# A target effective hole mass among crystals that contain scandium

We seek a crystal among 10 crystals that contain scandium with an effective hole mass of 2.4 mₑ, within 0.1 mₑ. The effective hole mass is computed for one candidate at a time. The calculations use rev-vdW-DF2 in CP2K. The structures used here come from a relaxation with PBEsol.

From earlier calculations we have the following band gaps.

```json
[
  {"candidate": "Ba2ScNbO6", "structure": "Pmm2", "band gap (eV)": 1.25},
  {"candidate": "Sc2AlGa2N5", "structure": "R3m", "band gap (eV)": 0.73},
  {"candidate": "YSc2Al2N5", "structure": "Immm", "band gap (eV)": 0.51},
  {"candidate": "Y2ScAlGa4N8", "structure": "C2/m", "band gap (eV)": 1.34},
  {"candidate": "ScAlP2", "structure": "P3m1", "band gap (eV)": 1.62},
  {"candidate": "Sc2O3", "structure": "C2/m", "band gap (eV)": 3.81},
  {"candidate": "Sc2InBN4", "structure": "P2/m", "band gap (eV)": 0.31},
  {"candidate": "YSc2InN4", "structure": "P2/m", "band gap (eV)": 0.77},
  {"candidate": "YSc2AlN4", "structure": "P1", "band gap (eV)": 0.38},
  {"candidate": "YScAlN3", "structure": "P3m1", "band gap (eV)": 2.19}
]
```

We limit the rule to crystals that contain scandium. For these, earlier results show that a larger band gap mostly means a larger effective hole mass. The next candidate is chosen accordingly. The first calculation is for YScAlN3. It yields 2.0 mₑ. The value falls short of the target. We pick a larger band gap. Sc2O3 has 3.81 eV and yields 2.4 mₑ. This crystal meets the target of 2.4 mₑ. The search stops here.